# Finding a target band gap among crystals that contain gallium

This entry searches 10 crystals that contain gallium for a band gap of 3.03 eV, within 0.10 eV. Each candidate is calculated in turn with r2SCAN in VASP. Before these calculations, each structure had been relaxed with PBE.

For all candidates, the mean atomic mass is known in advance. It is listed here.

| candidate | mean atomic mass (u) |
|---|---|
| GaAlN2 (P-4m2) | 31.18 |
| Al2Ga2InAsP4 (Cm) | 50.70 |
| Zn2Al2GaInO8 (Pm) | 35.52 |
| GaInN2 (Pna2_1) | 53.14 |
| Ga5AsP4 (I-4m2) | 54.74 |
| Sc3AlGa2N6 (P3m1) | 32.11 |
| AlGaBi2O6 (R-3) | 61.07 |
| Al2GaInCd2O8 (Pm) | 42.24 |
| Ga4InSb4As (R3m) | 95.57 |
| EuGa4 (I4/mmm) | 86.17 |

For crystals that contain gallium, the band gap mostly falls as the mean atomic mass rises. Earlier results show this. The choice of the next candidate follows it.

First candidate: Ga5AsP4, with a band gap of 1.72 eV.

Below the target. The search turns to GaAlN2, whose mean atomic mass is 31.18 u, a lower value. Its result is 3.15 eV.

A straight line through the last two results puts the target at a mean atomic mass of about 33.16 u. Of the candidates left, Sc3AlGa2N6 comes nearest, with 32.11 u. It gives 2.97 eV.

That is close enough to 3.03 eV. This crystal is the one looked for.